# Which of the crystals of space group Cm meets a target effective electron mass

This search uses PBE in VASP to calculate the effective electron mass of 12 crystals of space group Cm, one at a time, until one comes to 0.18 mₑ within 0.03 mₑ.

Earlier calculations already give the minimum direct gap of each candidate:

```
candidate	minimum direct gap (eV)
Ga3As2P	0.574
TaNbAg2O6	1.928
ZnCd3Te2Se2	0.405
Si4SN4O	4.816
MgZn5S6	2.204
Al6PN5	0.663
Cs2Sn4Br5Cl5	3.065
GaIn3O6	1.105
Mg2Zn3O5	1.521
K4P3Cl3	1.943
Sc2InBN4	0.775
LuAlGaInO6	2.297
```

In earlier results for crystals of space group Cm, a larger effective electron mass mostly came with a larger minimum direct gap, so the minimum direct gap serves as a guide.

The first candidate is Mg2Zn3O5, with an effective electron mass of 0.24 mₑ. Above target. Next is GaIn3O6, chosen for its smaller minimum direct gap (1.105 eV), and it gives 0.17 mₑ. That matches 0.18 mₑ closely enough, so this crystal is the one.